# Searching crystals that contain titanium for a crystal with a given mean nearest-neighbour distance

For 10 crystals that contain titanium, the mean nearest-neighbour distance is calculated with PBEsol in Quantum ESPRESSO, candidate by candidate, until one reaches 2.5254 Å within 0.0200 Å. The known mean atomic mass of the candidates is as follows.

```
candidate,structure,mean atomic mass (u)
ZrHfTi2O8,Imm2,41.1
HfTiWMoO8,Pm,52.8
HfTi2N3,I4/mmm,52.7
TiPbSe3,P4mm,98.4
Mg2TiGeSe6,R3,64.3
Ti3AlN,Pm-3m,36.9
SrCaZrTiO6,Pmm2,36.3
TiNbV2O8,Immm,30.9
Ba2TiOF6,Cc,45.3
Ti2Fe4SnC,P4/mmm,56.2
```

In crystals that contain titanium, the mean nearest-neighbour distance is mostly larger when the mean atomic mass is higher, as earlier results show. The search uses this trend to pick candidates.

1. The first candidate is TiNbV2O8, with a mean nearest-neighbour distance of 1.9446 Å.
2. With the value too low, Mg2TiGeSe6 follows, with a higher mean atomic mass of 64.3 u. It yields 2.5389 Å.

With this value inside the tolerance, the crystal is the one sought, and the workflow finishes after two runs.